At which number of layers does MoS2 (R3m) attain a band gap of 1.306 eV within 0.050 eV? I address this question with r2SCAN in VASP. The geometries come from an earlier relaxation with PBE+D3(BJ), not from the method used for the properties. For this question I was limited to 1, 2, 3 and 4 layers.

The initial run at 3 layers gives a value of 1.099 eV. The value so far falls short of the target. To find the right direction, I make a second run at 2 layers and find 1.304 eV. This matches the target of 1.306 eV within the tolerance, so I stopped the search after two runs.